Finding the biaxial strain in the (0001) plane that gives Hf2Ti3N5 (R-3m) a chosen density

We want to know the biaxial strain in the (0001) plane at which Hf2Ti3N5 (R-3m) has a density of 8.943 g/cm³, to within 0.020 g/cm³. The runs below were done with PBE in VASP. Results can be looked up for the settings -1, 0, +1 and +2 %, but not for any intermediate setting.

The search begins with a run at 0 %. The result is 9.057 g/cm³.

Given that the value is too high and that stretching a crystal usually lowers its density, the appropriate next setting is +1 %. It yields 8.947 g/cm³. This is within the tolerance, so the search stops here.